For WPbS4 (I4_1/a), the thickness of a film with (001) faces yielding a band gap of 0.88 eV to within 0.01 eV is sought. PBEsol calculations with the unnamed code are used for this purpose. The search was confined to the discrete settings 3.9, 7.8, 11.6 and 15.5 Å.

A value of 0.78 eV results from the initial calculation at 15.5 Å. The value from the first run at an extreme setting was found to be too low, which left settings on one side only. 11.6 Å was taken next and gave 0.87 eV. With this value, the target of 0.88 eV is reached within the tolerance after two runs, and the search was stopped.